Here the aim is to find, among 13 crystals that contain germanium, one with a density of 12.34 g/cm³, within 0.40 g/cm³. The calculations use SevenNet-0 in SevenNet 0.13.0 and cover one candidate at a time.

The following table gives the mean atomic mass of every candidate. This property is known in advance.

| candidate | structure | mean atomic mass (u) |
|---|---|---|
| PtGeF6 | R-3m | 47.71 |
| GeSnO4 | P6_3 | 42.56 |
| SiGeO4 | Pnc2 | 27.45 |
| TiGeO4 | P-3m1 | 30.75 |
| Si7Ge4Sn | Cm | 50.49 |
| Si2GeSn | Cm | 61.88 |
| Ge2Sb2Te3S2 | Cm | 92.86 |
| Pt2SiGe | Pmc2_1 | 122.72 |
| Hf2GeN4 | P-3m1 | 69.38 |
| Pt8Si7Ge | Cm | 114.37 |
| Sr5CaGeSnO2 | Amm2 | 70.15 |
| CeGeO4 | I4_1/a | 46.12 |
| PdPt3Si2Ge2 | Pm | 111.64 |

Earlier results for crystals that contain germanium show that those with a higher mean atomic mass mostly have a higher density. This guides the choice.

1. PdPt3Si2Ge2 is the first candidate. Its density is 11.52 g/cm³.
2. Since this is too low, Pt2SiGe is chosen next. Its mean atomic mass, 122.72 u, is higher. It gives 12.45 g/cm³.

This crystal is the one sought. The search took two runs.